Target: a density of 4.681 g/cm³, give or take 0.100 g/cm³. Candidates: 10 crystals of space group Cmmm. Method: PBE in VASP, one crystal per run.

Known beforehand, the mean atomic mass of the candidates:

| candidate | mean atomic mass (u) |
|---|---|
| TiSn2Te4 | 114 |
| ZrTi3C4 | 35 |
| InHgSe | 131 |
| MoS2 | 53 |
| Al4GaRu2 | 54 |
| Sc3Hf2N | 84 |
| Al3Ag4 | 73 |
| ScAs6 | 71 |
| Zr3TiC4 | 46 |
| Mg2ZnO3 | 27 |

In earlier results for crystals of space group Cmmm, mean atomic mass and density mostly rise together: a higher mean atomic mass, a higher density. That tells us where to look.

ScAs6 first. Its density is 5.541 g/cm³. Too high, so we go to a lower mean atomic mass: MoS2 (53 u), which gives 4.661 g/cm³. That fits, so the search stops with this crystal after two runs.